Selecting among crystals of space group P4mm that contain nitrogen by density

A density of 6.70 g/cm³, to within 0.30 g/cm³, is sought among 12 crystals of space group P4mm that contain nitrogen. Each candidate in turn is calculated with PBE in SIESTA. For every candidate, the mean atomic mass is known in advance:

```
candidate	mean atomic mass (u)
Zr2HfTiN4	58.10
YSc2InN4	43.71
Zr2HfVN4	58.49
Zr2TaWN2	95.88
NbCr2MoN2	53.48
TaWMo2N2	97.45
Zr2HfTaN4	74.74
TiNbCr2N2	45.46
HfNbCr2N2	67.23
Hf2TaWN2	124.96
LaMoN3	55.38
Ti2TaWN2	81.42
```

In earlier results for crystals of space group P4mm that contain nitrogen, a higher density was mostly found where the mean atomic mass was higher. This relation, limited to crystals of space group P4mm that contain nitrogen, is used to select candidates. For Zr2HfVN4, the first candidate, the density comes out at 8.43 g/cm³. This is too high, so the next candidate has a lower mean atomic mass: YSc2InN4, with 43.71 u. It gives 5.62 g/cm³. On a straight line through the two latest results, the target corresponds to a mean atomic mass of about 49.39 u. Among the remaining candidates TiNbCr2N2 is nearest, with 45.46 u. Its value is 6.92 g/cm³. The crystal sought has therefore been found, after three runs.